I looked for a crystal among 17 crystals that contain strontium whose mean nearest-neighbour distance is 2.0371 Å to within 0.0600 Å, computing one at a time with PET-OMAD-S in UPET.

The mean atomic mass is already known for each candidate:

```
candidate   structure  mean atomic mass (u)
BaSrMg4Sb4       C2/m                 80.92
Sr5As3H      P6_3/mcm                 73.76
Sr6GaP5      P6_3/mcm                 62.53
Sr3ZrTi2O9      P-3m1                 39.59
SrTiSi2        Pmc2_1                 47.91
SrCa             Pmma                 63.85
BaSrHg10       P6/mmm                185.90
BaSrScNbO6     P4/nmm                 45.88
SrMo2PbO8         I-4                 51.23
SrCaTi2O6       I-42m                 31.94
Sr6ZrO8         Fm-3m                 49.66
Sr2TlCdHg4       R-3m                161.80
Ba3SrBi2         Immm                152.93
Sr2Sn            Pnma                 97.98
SrAgAs       P4_2/mmc                 90.14
SrGa2Ag3       P6/mmm                 91.78
SrCd3O4         Pm-3m                 61.11
```

The choice uses a trend from earlier results for crystals that contain strontium: where the mean atomic mass is higher, the mean nearest-neighbour distance is mostly larger too. Starting with Sr2Sn: 3.3375 Å. Since the value is too high, the next candidate is SrCaTi2O6, whose mean atomic mass is lower (31.94 u). Result: 2.0559 Å. So this one matches 2.0371 Å, and the search ends here.